The task is to find the strain along [110] under uniaxial stress that brings the volume per atom of SiSn3 (P-4m2) to 30.62 Å³ within 0.01 Å³. To this end, calculations were performed with PET-OMAD-S in UPET. Only the settings -0.8, 0, +0.8 and +1.6 % are open to calculation in the present work.

The initial run was made at +0.8 % and produced 30.71 Å³. It is established that stretching a crystal usually gives it more volume. Given that the value so far is too high, the next setting to examine is 0 %, and its result is 30.64 Å³. The direction of the last step was correct, but its size was not sufficient. Proceeding further to -0.8 % gave 30.58 Å³. No setting was found. The settings -0.8 % and 0 % are neighbours, and their results enclose the target of 30.62 Å³, but each lies outside the tolerance. The result of 0 %, 30.64 Å³, is the closer one. By linear interpolation, the target corresponds to approximately -0.27 %.